**Selection of sheets that contain tellurium by electron affinity**

Among 10 sheets that contain tellurium, one is sought whose electron affinity equals 3.83 eV, to within 0.02 eV. Candidates are calculated one after another with r2SCAN+D3(BJ), using the unnamed plane-wave code.

Earlier calculations provide the band gap of each candidate, as listed in the following table.

```
candidate                  form  band gap (eV)
InGeTe3            single layer            1.3
Bi4Sb2Te9              2 layers            0.8
WMoTe4             single layer            1.2
InTe       parallel, Te over Te            1.6
GeBiTe3                3 layers            0.8
Al2GaTe3           single layer            2.0
GaTeCl                 2 layers            2.6
ZrHfTeS3           single layer            0.2
Bi2Sb4Te9          single layer            1.0
AlGaTe2                2 layers            1.7
```

Earlier results for sheets that contain tellurium show that those with a larger band gap mostly have a smaller electron affinity, and this tendency guides the choice of candidates.

1. The first calculation concerns AlGaTe2 and yields an electron affinity of 3.72 eV.
2. As the result is too low, InTe is chosen next, its band gap of 1.6 eV being smaller. It produces 3.83 eV.

Accordingly, this is the crystal sought, and no further candidates need to be examined.